**Picking a candidate from cadmium-doped crystals with a given change in volume per atom**

The question is which of 13 cadmium-doped crystals has a change in volume per atom of 0.88 %, within 0.10 %. The change in volume per atom is calculated with MACE-MPA-0 in MACE 0.3.16, one candidate at a time.

Here are the distances to the site's neighbours of the candidates, taken from calculations done before:

```
candidate	crystal structure	defect	mean distance to neighbours (Å)
InP	rock salt	Cd-doped, cell of 32 atoms	2.7938
Al2Ga3InN6	P3m1	Cd-doped, cell of 36 atoms	2.2340
MnZn	CsCl type	Cd-doped, cell of 32 atoms	2.7083
GaInO3	R3c	Cd-doped, cell of 40 atoms	2.3213
Sc2GaN3	P-3m1	Cd-doped, cell of 24 atoms	2.3162
MgTiBi2S6	R3	Cd-doped, cell of 30 atoms	2.7561
Ru3Re	P6_3/mmc	Cd-doped, cell of 24 atoms	2.7745
Al3In2AsP4	Imm2	Cd-doped, cell of 30 atoms	2.6032
Sc6In2O	Fm-3m	Cd-doped, cell of 36 atoms	3.1854
Ti3Sn	P6_3/mmc	Cd-doped, cell of 24 atoms	2.9468
Ga2SbAs	P3m1	Cd-doped, cell of 36 atoms	2.7242
CrAl3O6	R3	Cd-doped, cell of 40 atoms	2.2270
Al3GaIn2N6	P3m1	Cd-doped, cell of 48 atoms	2.1844
```

For cadmium-doped crystals, previous results suggest that the distance to the site's neighbours and the change in volume per atom tend to move in opposite directions. So a candidate with a larger distance to the site's neighbours is likely to have a smaller change in volume per atom.

Starting with Cd-doped MnZn, the result is 1.96 %. The result is above the target, so I moved to a crystal with a larger distance to the site's neighbours, namely Cd-doped Ti3Sn (2.9468 Å). That gives -0.16 %. Drawing a straight line through the last two points, the target sits near a distance to the site's neighbours of 2.8298 Å. The closest remaining crystal is Cd-doped InP, at 2.7938 Å, which gives -0.23 %. With Cd-doped InP the value went the wrong way, which shows that the distance to the site's neighbours is not the only factor. To bring the value up, the next candidate needs a smaller distance to the site's neighbours. That is Cd-doped Ga2SbAs, with 2.7242 Å, which gives 0.91 %. So this crystal is the one, found after four runs.